We want the density of Zn2TeSe (P3m1) at 5.25 g/cm³, within 0.03 g/cm³. Calculations with PET-MAD-S 1.6 in UPET tell us which share of Se replaced by S achieves this. Runs are available at 0, 33.3, 66.7 and 100 % and at no other setting, so the answer must be one of these.

We begin at 66.7 %, which gives 5.19 g/cm³. We fall short of the target, but one point does not tell us which way to move. A second run at 33.3 % gives 5.33 g/cm³. We find no setting within the tolerance. The results for 33.3 % and 66.7 % enclose the target, 5.25 g/cm³, and 66.7 % lies closest at 5.19 g/cm³. Drawing a straight line between the two, we estimate the target at about 52 %.